# Effective hole mass as the selection criterion among crystals of four elements

Which of 10 crystals of four elements has an effective hole mass of 1.703 mₑ, within 0.080 mₑ? To answer this, r2SCAN+rVV10 calculations in VASP were run for one candidate at a time. All structures were taken from prior relaxations with PBEsol.

For reference, the candidates' minimum direct gaps from earlier calculations were as follows.

```
candidate    structure  minimum direct gap (eV)
RbMg4ScAs4        P2/m                     0.83
K2LiVS4           Fddd                     1.78
Ti2GaTlS6         Pmm2                     0.70
ScInSi2O7           C2                     4.24
AlGaBi2O6           R3                     3.57
AuAsP2S7            C2                     1.39
Al2Ga2GeO8        C2/m                     3.70
LuScAl2O6       P4/mmm                     2.96
Cs2TeBr3Cl3        R3m                     2.71
Ga4Sb2AsP           Cm                     0.59
```

The search drew on earlier results for crystals of four elements, in which a larger minimum direct gap mostly coincided with a larger effective hole mass.

The first calculation, for LuScAl2O6, returned 0.697 mₑ.

The result lay below the target. The next candidate, ScInSi2O7, had a larger minimum direct gap (4.24 eV) and gave 2.280 mₑ.

A linear estimate from the last two results placed the target near a minimum direct gap of 3.77 eV. The closest candidate left was Al2Ga2GeO8, at 3.70 eV, which gave 2.911 mₑ.

Against expectation, Al2Ga2GeO8 moved the result away from the target, showing that the minimum direct gap did not account for everything. The search continued. Since the value exceeded the target, AlGaBi2O6 was chosen for its smaller minimum direct gap of 3.57 eV. Its result was 1.628 mₑ.

It matched 1.703 mₑ within the tolerance, which identified it as the crystal looked for. The search took four runs.